# Volume per atom of Ca3TaBiO7 (I4mm) as a function of pressure

Runs with vdW-DF-C09 in SIESTA 5.4.2 are used to find the pressure at which Ca3TaBiO7 (I4mm) reaches a volume per atom of 15.3 Å³. A deviation of up to 0.1 Å³ is accepted. Calculations can be done for 0, 0.5, 1 and 2 GPa and for no other setting.

We start at 0 GPa. The result is 15.9 Å³. The value so far is too high. We know that pressure lowers the volume per atom. This points to 1 GPa as the next setting. It gives 15.6 Å³. By a linear estimate, the target lies at about 2.00 GPa. The next run is at 2 GPa, the nearest available setting. It yields 15.3 Å³. This is within the tolerance of the target, 15.3 Å³. The search ends here, after three runs.